For GaAs (zinc blende), the task is to locate the biaxial strain in the (001) plane that gives a maximum zone-centre phonon frequency without LO shift of 295.67 cm⁻¹, with a tolerance of 1.00 cm⁻¹. The runs are done with bond-order in LAMMPS 22 Jul 2025. It is worth keeping in mind that the runs are limited to a fixed set of settings, namely -3, -1.5, 0, +1.5 and +3 %.

At 0 %, the starting point, the result is 305.46 cm⁻¹. We are above the target, and with only one run the way forward is not clear. At +3 % the value is 295.43 cm⁻¹.

Since this lies within the tolerance, no further runs are needed. In total the search took two runs. If we interpolate between the runs, the value 295.67 cm⁻¹ itself is reached at roughly +2.93 %.